For NaF (rock salt), the mean nearest-neighbour distance should reach 2.1993 Å, within 0.0040 Å. The task is to find the pressure at which this happens. Each run is an LDA calculation in GPAW. The set of possible settings is 0, 3, 6 and 9 GPa, and no others can be run.

The first calculation is at 0 GPa. The result is 2.2563 Å. So far the result is too high. Since pressure usually brings the atoms closer together, the next setting should be 3 GPa. The run with 3 GPa gives 2.2239 Å. I drew a straight line through the last two results. It meets the target at about 5.3 GPa. The nearest setting is 6 GPa, which gives 2.1972 Å. This is within the tolerance. The search is complete.